For GaAs (zinc blende), the aim is to find the biaxial strain in the (001) plane at which the density comes to 5.16 g/cm³ within 0.01 g/cm³. Calculations with rSCAN, carried out in GPAW, settle the matter. Only the settings -1.5, -0.75, 0, +0.75 and +1.5 % are open to calculation, which means that the value in question has to be located within this fixed set.

Starting at 0 %, one obtains 5.24 g/cm³. It is known that stretching a crystal usually lowers its density. With the current value too high, this fixes the side on which the search must continue, and the run with +0.75 % returned 5.20 g/cm³. A linear estimate from the last two results places the target at about +1.50 %, so the next run is made at +1.5 %, the closest setting available, and gives 5.16 g/cm³. That meets the target. The setting sought is +1.5 %, with a result of 5.16 g/cm³, found in three runs.